This search looks for a crystal with a band gap of 2.62 eV, within 0.07 eV, among 12 films that contain gallium. Each candidate in turn gets a PBEsol calculation in the unnamed plane-wave code.

From earlier calculations, the mean nearest-neighbour distance of every candidate is already known:

\begin{tabular}{lrrr}
\hline
candidate & crystal structure & film & mean nearest-neighbour distance (Å) \\
\hline
AlGaIn3As5(010) & Cm & 8.4 Å & 2.500 \\
NbGaO4(001) & P2/c & 12.4 Å & 1.896 \\
Hf2GaCd(110) & – & 9 Å, Ga at the surface & 2.940 \\
Al3GaP2N2(11-20) & P3m1 & 5.2 Å & 2.032 \\
AlGa4As3P2(100) & I-4m2 & 3.9 Å & 2.340 \\
AlGa2In2P5(010) & Cm & 4.0 Å & 2.332 \\
AlGaInP3(010) & Imm2 & 9.9 Å & 2.381 \\
La2GaCo2Si(100) & – & 8 Å, Ga at the surface & 2.450 \\
Ga3In2As5(11-20) & R3m & 4.1 Å & 2.441 \\
ZnGa2Ni(10-10) & P-3m1 & 16.7 Å & 2.375 \\
Ga5AsP4(010) & Cm & 7.8 Å & 2.341 \\
GaInP2(110) & Pmn2\_1 & 3.6 Å & 2.316 \\
\hline
\end{tabular}

Among films that contain gallium, a larger mean nearest-neighbour distance mostly goes with a smaller band gap, according to earlier results. The search uses this to choose among the candidates.

The first candidate is Al3GaP2N2(11-20), with a band gap of 1.29 eV.

Since the value is too low, the next choice is NbGaO4(001), with a smaller mean nearest-neighbour distance of 1.896 Å. The calculation returns 2.65 eV.

This crystal is the one the search looks for, so the search ends here.